The question is which biaxial strain in the (001) plane brings the volume per atom of Si4Ge3C (P-43m) to 17.3 Å³, within 0.1 Å³. It is answered by r2SCAN calculations carried out with the unnamed plane-wave code. Runs are available at -3, -1.5, 0, +1.5 and +3 % and at no intermediate or further settings.

The first calculation is done at 0 % and gives 18.0 Å³. Because stretching a crystal usually gives it more volume, a value that is too high indicates which side to search. The next setting was -1.5 %, and the result was 17.7 Å³. A linear estimate from the last two results gives about -3.5 %. The closest setting that can be used is -3 %, and it gives 17.3 Å³. The result is within the tolerance, which ends the search. In total, three runs were needed.

For reference, the runs described above are collected in the table below in the order in which they were made.

```
strain (%)  volume per atom (Å³)
0                           18.0
-1.5                        17.7
-3                          17.3
```